Required biaxial strain in the (0001) plane for a given mean nearest-neighbour distance of SiGe2C (P3m1)

I need the biaxial strain in the (0001) plane at which SiGe2C (P3m1) has a mean nearest-neighbour distance of 2.1168 Å, with a tolerance of 0.0020 Å. To find it I ran PBE calculations in VASP 6.6.1 at several settings. Runs are available only at -1.5, 0, +1.5 and +3 %.

A first calculation at +3 % yields 2.1531 Å. The value so far is too high. Since stretching a crystal usually moves its atoms apart, I moved to +1.5 %, which gave 2.1401 Å. A straight line through the last two runs reaches the target at about -1.2 %. The nearest available setting is -1.5 %, which gives 2.1163 Å. This value is acceptable, and I stopped the search.